The question considered here is at which biaxial strain in the (001) plane the density of ScN (rock salt) reaches 4.260 g/cm³, to within 0.007 g/cm³. It is answered by calculations with r2SCAN in the unnamed plane-wave code. Calculations can be performed only at the following settings: 0, +0.75, +1.5 and +2.25 %.

The search begins at 0 %, where the value obtained is 4.303 g/cm³.

The next run uses +0.75 % and gives 4.256 g/cm³. This setting was chosen because the value so far was too high, and stretching a crystal usually lowers its density.

This value lies within the tolerance, so no further runs are needed.